# Finding a crystal with a target volume per atom among crystals of the NiAs type

Which of 12 crystals of the NiAs type has a volume per atom of 25.7 Å³, within 1.0 Å³? We answer this by calculating the volume per atom with PBEsol in VASP 6.6.1, one candidate after the other.

To guide the choice, here is the mean atomic mass of every candidate, known before the search.

<table>
<tr><th>candidate</th><th>mean atomic mass (u)</th></tr>
<tr><td>PbTe</td><td>167</td></tr>
<tr><td>BBi</td><td>110</td></tr>
<tr><td>VH</td><td>26</td></tr>
<tr><td>PbSe</td><td>143</td></tr>
<tr><td>WS</td><td>108</td></tr>
<tr><td>BaTe</td><td>132</td></tr>
<tr><td>AlN</td><td>20</td></tr>
<tr><td>CaSe</td><td>60</td></tr>
<tr><td>CsH</td><td>67</td></tr>
<tr><td>BN</td><td>12</td></tr>
<tr><td>GaN</td><td>42</td></tr>
<tr><td>KF</td><td>29</td></tr>
</table>

For crystals of the NiAs type, earlier results suggest that the volume per atom is mostly larger when the mean atomic mass is higher. The choice of candidates follows this trend.

We start with BaTe, which gives 42.9 Å³.

Too high, so we choose a lower mean atomic mass. The next candidate is CsH (67 u), which gives 30.8 Å³.

A linear estimate based on the last two results points to a mean atomic mass of about 40 u. The nearest candidate still available is GaN, with 42 u. It gives 9.6 Å³.

Fitting a straight line to the last two results places the target at a mean atomic mass of about 61 u. CaSe, at 60 u, is the closest of those left, and its result is 25.8 Å³.

Since this matches 25.7 Å³ within the tolerance, the search ends with this crystal.